We determine, with r2SCAN in the unnamed plane-wave code, the thickness of a film with (110) faces at which CdS (zinc blende) attains a minimum direct gap of 1.79 eV to within 0.02 eV. Calculations are available only at 6.2, 10.3, 14.4 and 18.5 Å.

The run at 14.4 Å returns 1.86 eV. Since the result is too high and a single run fixes no direction, 18.5 Å is tried next and gives 1.78 eV. This is within tolerance, and the search ends.